Here we search among 8 crystals of four elements for a crystal with an effective hole mass of 2.3 mₑ, give or take 0.1 mₑ. Each candidate is calculated separately with PBEsol in VASP 6.6.1. Earlier calculations have already provided the band gap for every candidate, as shown in the table below.

```
candidate     structure  band gap (eV)
Mg2AlAgS4         I-42m            2.3
Al3Ga3As2P4        Pmm2            1.2
ScAlGa2O6           R-3            3.7
Al6Sb2As3P           Cm            1.0
Sc4Al3InN8         P2/m            0.7
Al2GaIn2P5         Imm2            1.4
Cs2Ge2Br3Cl3         Cm            0.7
HfSnSe2S2            C2            1.0
```

To choose among the candidates, we rely on earlier results for crystals of four elements. In those, a larger band gap has mostly been accompanied by a larger effective hole mass.

A first calculation for HfSnSe2S2 gives 0.8 mₑ.

That falls short of the target, so we move to a larger band gap and calculate Mg2AlAgS4 (2.3 eV). The result is 1.8 mₑ.

This is too low, so we next try a crystal with a larger band gap: ScAlGa2O6, whose band gap is 3.7 eV. It gives 2.4 mₑ.

Since this result falls within the tolerance, we have found the crystal that matches 2.3 mₑ, after three runs.